## Finding the biaxial strain in the (0001) plane at which NbMnSi (P-62m) reaches a set volume per atom

The task is to find the biaxial strain in the (0001) plane at which NbMnSi (P-62m) has a volume per atom of 13.52 Å³, to within 0.02 Å³. I use PBEsol in VASP 6.6.1 for the runs. Runs are possible at -3, -1.5, 0, +1.5 and +3 %, and at no settings outside this list.

Starting at +3 %, I get 13.65 Å³.

At this point the result was too high. It is known that stretching a crystal usually gives it more volume, so the next run used +1.5 % and gave 13.53 Å³.

With that, the target is met and no further runs are needed.